We want the volume per atom of Zn2Cd2TeSe3 (Cm) to be 25.17 Å³, within 0.06 Å³, and vary the biaxial strain in the (001) plane to get there. The calculations use PBEsol in GPAW 26.7.0. The calculations are limited to -4.5, -3, -1.5 and 0 %, and no other settings are possible.

A first calculation at 0 % gives 26.38 Å³. Current value: too high. Because stretching a crystal usually gives it more volume, the search moves toward -1.5 %. Result: 26.01 Å³.

Drawing a straight line through the last two points puts the target near -4.9 %. We run at -4.5 %, the closest setting, and get 25.20 Å³. That is close enough to the target 25.17 Å³, and the search ends after three runs.